### The minimum direct gap of crystals of three elements: a search for a given value

To identify which of 12 crystals of three elements reaches a minimum direct gap of 7.7 eV within 0.2 eV, the minimum direct gap is calculated candidate by candidate with r2SCAN0 as implemented in VASP. The geometries used here had been obtained beforehand by relaxation with r2SCAN. The following table gives the mean atomic mass of every candidate, which is known in advance.

```
candidate         mean atomic mass (u)
AlWO4 (C2/m)                     45.80
PtSnS4 (Imma)                    73.67
Sc2Sn2O7 (Fd-3m)                 39.94
TlPbI3 (Pnma)                   158.46
La2Zr2O7 (Fd-3m)                 52.02
In2BN3 (P3m1)                    47.08
Rb2SnCl6 (Fm-3m)                 55.82
AlIn3O6 (R-3)                    46.74
AlGa2Sb3 (I-4m2)                 88.62
AlInAs2 (I-42d)                  72.91
Sc2Ti2O7 (Fd-3m)                 27.06
Si2N2O (Cmc2_1)                  20.04
```

The choice of candidates was guided by earlier results for crystals of three elements, according to which those with a higher mean atomic mass mostly show a smaller minimum direct gap. The first candidate is Sc2Ti2O7, for which a minimum direct gap of 5.0 eV is obtained. The value is too low, and Si2N2O, having a lower mean atomic mass of 20.04 u, is therefore examined. It gives 7.6 eV. The target of 7.7 eV is reached within the tolerance, and the search was completed after two runs with this crystal.